Task: find the biaxial strain in the (0001) plane at which the volume per atom of Pt3Ru5 (P-6m2) reaches 14.993 Å³, within 0.020 Å³. Each run calculates the volume per atom with MACE-MPA-0 in MACE. Only the settings 0, +0.8, +1.6 and +2.4 % are available for runs.

A first run at 0 % yields 14.562 Å³. So far the value is too low. Given that stretching a crystal usually gives it more volume, +1.6 % is run next and produces 14.845 Å³. The last two runs give a linear estimate of about +2.44 %, so the next run is at +2.4 %, the nearest available setting. It gives 14.984 Å³. The target is met at +2.4 %, with 14.984 Å³.